Among 11 crystals of space group P4/mmm that contain oxygen, one with an elastic constant C11 of 242.10 GPa within 7.00 GPa is sought. Each candidate is calculated separately using MACE-MPA-0 in MACE 0.3.16.

From earlier calculations, the formation energy of each candidate is known. The values are given in the following table.

| candidate | formation energy (eV/atom) |
|---|---|
| Ba4Sn5PbO15 | -2.16 |
| Ta3NbO8 | -2.52 |
| LiYHf2O6 | -3.26 |
| LaTi2CuO6 | -2.78 |
| Ba3Zr2HfO9 | -3.43 |
| CaRu2PbO6 | -1.42 |
| YPbPO | -1.29 |
| Ba2RuSnO6 | -2.06 |
| SrSc2PbO6 | -2.53 |
| Li2ZnSeO | -1.35 |
| SrTi2SnO6 | -2.82 |

Earlier results for crystals of space group P4/mmm that contain oxygen show that those with a higher formation energy mostly have a lower elastic constant C11. This was used to guide the choice.

1. The first candidate is SrTi2SnO6, with an elastic constant C11 of 303.92 GPa.
2. The value exceeds the target. Next is Ba2RuSnO6, whose formation energy is higher, at -2.06 eV/atom. The result is 229.98 GPa.
3. A straight line through the last two results puts the target at a formation energy of about -2.18 eV/atom. Of the crystals left, Ba4Sn5PbO15 comes nearest, at -2.16 eV/atom, and gives 244.95 GPa.

This is the crystal being searched for, and the search ends after three runs.